This part records a search among 10 crystals of space group P31m for a Young's modulus of 25.22 GPa, within 5.00 GPa. Each candidate was calculated on its own with PET-OMAD-S in UPET.

Each candidate's mean nearest-neighbour distance is known from earlier calculations and is given in the following table.

```
candidate,mean nearest-neighbour distance (Å)
Sr3Zn6Sb3AsP2,2.643
SiGe6Sn5,2.539
Cd5HgTe6,2.812
Ti5NbC3,2.102
Hf3TiSi2C6,1.990
Sr3Al6InCd2Sb3,2.809
AlGa3In2Sb6,2.676
Ca6Sb3Br2Cl,2.924
Mg6Te2SeS3,2.515
In6PN5,2.188
```

For crystals of space group P31m, the earlier data suggest a pattern: the mean nearest-neighbour distance and the Young's modulus mostly move in opposite directions. So when I needed a lower Young's modulus, I looked at candidates with a larger mean nearest-neighbour distance. For the first candidate, AlGa3In2Sb6, I obtained 58.02 GPa. Too high. I picked Cd5HgTe6 next, with a larger mean nearest-neighbour distance of 2.812 Å, and obtained 34.33 GPa. The result was above the target, so the next run was Ca6Sb3Br2Cl, with its larger mean nearest-neighbour distance of 2.924 Å. It gave 23.31 GPa. That matches the target of 25.22 GPa within the tolerance, which makes this crystal the one sought. The search took three runs.